We search for the biaxial strain in the (001) plane that brings the band gap of GeO2 (rutile) to 1.189 eV, within 0.006 eV, using RPBE calculations in GPAW. Before the calculations, each structure was relaxed with PBE. Runs can be made at 0, +0.8, +1.6 and +2.4 % and at no other settings.

We start at 0 % and obtain 1.239 eV.

With the value of the first run too high at the extreme setting, the search can proceed in one direction only. It continues with +1.6 %, giving 1.150 eV.

A straight line through the two latest results meets the target near +0.90 %, so +0.8 % is run next. It gives 1.189 eV.

This lies within the tolerance, and the search is complete.